Target: a volume per atom of 10.91 Å³ for HfTiO4 (Pc), within 0.01 Å³. Setting varied: biaxial strain in the (001) plane. Method: PET-OMat-S in UPET 0.3.1. Values are available at -1, -0.5, 0, +0.5 and +1 %. Other settings have no entries.

We start at +0.5 %. This gives 11.08 Å³. The current value is too high. The next setting is 0 %, because stretching a crystal usually gives it more volume. The result is 11.03 Å³. The last two runs give a linear estimate of about −1.20 %. The next run is at −1 %, the nearest available setting. It gives 10.92 Å³. This is within the tolerance. The search ends here.